Which biaxial strain in its plane brings the minimum direct gap of ZrHfSe4 (single layer) to 0.45 eV, within 0.01 eV? Calculations with PBEsol in GPAW 26.7.0 can answer this. No settings other than 0, +0.8, +1.6 and +2.4 % can be used for the runs.

At 0 %, the calculation gives 0.34 eV. Since the starting point was an extreme setting and the result was too low, the search can only move in one direction. The next candidate is +1.6 %, and it yields 0.54 eV. A straight line through the last two runs reaches the target at about +0.88 %. The nearest available setting is +0.8 %, which gave 0.45 eV. This lies within the tolerance, so the search ends here.